Our question is which of 16 crystals that contain oxygen has a band gap of 5.2 eV, allowing a tolerance of 0.2 eV. We calculate the band gap with HSE06@PBE in GPAW 26.7.0, one candidate after another. It is important to know that the atomic positions and cell shapes came from an earlier relaxation with LDA.

The table below gives the mean atomic mass of each candidate, a value we already know before the search begins.

```
candidate            mean atomic mass (u)
Ba3ZrHf2O9 (P4/mmm)                    67
InHO2 (Pa-3)                           37
NbAlPb2O6 (P4/mmm)                     63
HfGe2SnO8 (P-1)                        48
Na2H2SO (Pm)                           16
Mg2ZnO3 (P2_1/m)                       27
K2Li8TaNbO10 (P1)                      26
HfSi2O6 (C222)                         37
SnSiO4 (Cmmm)                          35
ZrHfO4 (I4_1/a)                        56
YH3O3 (P6_3/m)                         20
TaPb2BiO6 (Fm-3m)                      90
Al3GaO6 (R3)                           25
ZrSnPb2O6 (P4mm)                       72
MgZrO3 (Amm2)                          33
ZrGeO4 (Pmmn)                          38
```

For crystals that contain oxygen, earlier results suggest that a higher mean atomic mass usually goes together with a smaller band gap. This gives us a useful hint about which candidate to try next.

For SnSiO4, the first candidate, the result is 4.3 eV. This is too low, so we next try a crystal with a lower mean atomic mass: Al3GaO6, whose mean atomic mass is 25 u. It gives 7.1 eV. From a linear estimate based on the last two results, the target lies at a mean atomic mass of about 32 u. Among those left, MgZrO3 is nearest (33 u) and gives 3.5 eV. A linear estimate from the last two results gives a mean atomic mass of about 29 u. The closest remaining candidate is Mg2ZnO3, at 27 u. The result is 5.3 eV. With this result we have found the crystal we were after, and no further calculations are needed. In total, the search for 5.2 eV took four runs.